# Which of the crystals that contain sulfur has the wanted minimum direct gap

Our goal is a crystal with a minimum direct gap of 1.4 eV, allowing 0.1 eV either way. There are 13 crystals that contain sulfur to choose from, and each calculation, done with WC in GPAW, covers one of them. All crystal structures were first relaxed with PBEsol, and the calculations were then done on those structures. Each candidate's mean atomic mass is known in advance and listed here.

| candidate | mean atomic mass (u) |
|---|---|
| Ag5PS4 (Cmc2_1) | 70 |
| CdSnPbS3 (P3m1) | 89 |
| NaYSO (Pmm2) | 40 |
| Cd2SeS (R3m) | 84 |
| Ag5AsS4 (Cmc2_1) | 74 |
| Cd4Te2SeS (Cm) | 102 |
| ZnCdHgS3 (P3m1) | 79 |
| Sc2CuAgS4 (I-4) | 49 |
| Ti2GaCuS6 (R3) | 42 |
| WSnS5 (C2) | 66 |
| BaS3 (P-42_1m) | 58 |
| CdZnS2 (P-4m2) | 60 |
| CsInS3 (P2_1/c) | 69 |

Earlier results for crystals that contain sulfur show that those with a higher mean atomic mass mostly have a smaller minimum direct gap. We use this to guide the choice. Our first calculation is for CdSnPbS3, and it gives a minimum direct gap of 0.3 eV. This is too low, so a crystal with a lower mean atomic mass is chosen next: BaS3, with a mean atomic mass of 58 u. It gives 1.3 eV. This crystal meets the target, and we have found it after two runs.